Tuning the volume per atom of BaCl2 (fluorite) by strain along [001] under uniaxial stress

The aim here is a volume per atom of 31.63 Å³ for BaCl2 (fluorite), accurate to 0.01 Å³, and the setting to vary is the strain along [001] under uniaxial stress. All runs use PBEsol in Quantum ESPRESSO 7.5. We should keep in mind that runs can only be made at the following settings: 0, +0.5, +1 and +1.5 %.

Starting at +1 %, we find 31.77 Å³. The value so far is too high. Since stretching a crystal usually gives it more volume, the next setting should lie on the side this indicates, and so we take 0 %, which gives 31.63 Å³. That meets the tolerance, and we can stop after two runs.